Here we search among 9 crystals of space group C2 for a crystal with an effective hole mass of 0.26 mₑ, give or take 0.04 mₑ. Each candidate is calculated separately with r2SCAN in VASP 6.6.1. Before we start, it helps to look at what earlier calculations tell us. The following table gives the band gap for each candidate.

| candidate | band gap (eV) |
|---|---|
| YSc4Al4GaN10 | 1.4 |
| Na3Al2AgB2S8 | 3.1 |
| AlGa5Sb4As2 | 0.6 |
| Al2Ag2SO3 | 1.3 |
| Ga2In3As5 | 0.3 |
| Al3InAg4Te8 | 1.3 |
| ScAlCdTe2S2 | 2.0 |
| AlIn3Ag4Se8 | 0.7 |
| ZnCdHgS3 | 1.2 |

To choose among the candidates, we rely on earlier results for crystals of space group C2. In those, a larger band gap has mostly been accompanied by a larger effective hole mass.

We begin with Na3Al2AgB2S8, whose effective hole mass comes out as 1.18 mₑ. Since the result is too high, the next candidate should have a smaller band gap. ScAlCdTe2S2, at 2.0 eV, gives 0.81 mₑ. Estimate by straight line: band gap ≈ 0.4 eV. Next Ga2In3As5 (0.3 eV): 0.08 mₑ. A linear estimate from the last two results gives a band gap of about 0.7 eV. The closest remaining candidate is AlIn3Ag4Se8, at 0.7 eV. The result is 0.27 mₑ. With this result we have found the crystal we were after, and no further calculations are needed. In total, the search for 0.26 mₑ took four runs.